The question here is which strain along [111] under uniaxial stress sets the mean nearest-neighbour distance of InAs (zinc blende) to 2.6265 Å, within 0.0020 Å, and we answer it with PBEsol calculations in VASP. Calculations are possible at -1.5, -0.75, 0, +0.75 and +1.5 % and at no intermediate or further settings.

We start at -1.5 % and obtain 2.6221 Å. The value so far is too low. Since stretching a crystal usually moves its atoms apart, the next run moves to 0 %, which gives 2.6377 Å. A straight line through the last two runs reaches the target at about -1.08 %. The nearest available setting is -0.75 %, and it gives 2.6304 Å. No available setting meets the target. The neighbours -1.5 % and -0.75 % bracket 2.6265 Å, yet both miss it by more than the tolerance. -0.75 % comes closest, at 2.6304 Å, and linear interpolation places the target near -1.10 %.